The aim is to determine the biaxial strain in the (0001) plane for which Cs2O (R-3m) attains a density of 4.503 g/cm³, within a tolerance of 0.008 g/cm³. The calculations are carried out in VASP with MS2. Calculations are available only at the following settings: -3.6, -2.4, -1.2 and 0 %.

A first calculation at 0 % returns 4.455 g/cm³.

So far the result is too low. It is known that stretching a crystal usually lowers its density. The search therefore moves to −1.2 %, which yields 4.504 g/cm³. The deviation from the target is within the tolerance, and the search stops here.